The question here is at which strain along [100] under uniaxial stress the mean nearest-neighbour distance of Si3Ge2SnN8 (C2/m) reaches 1.8609 Å, within 0.0006 Å. I answered it with PBEsol calculations in the unnamed plane-wave code. Keep in mind that we can run it at 0, +1.2, +2.4 and +3.6 %, and at no other setting.

I started at 0 %, which gave 1.8564 Å. The value so far is too low. Since stretching a crystal usually moves its atoms apart, the next setting belongs on the side that corrects this, so I tried +1.2 %, which gives 1.8611 Å. That meets the target within the tolerance, so there was no need to go further. In all, the search used two runs.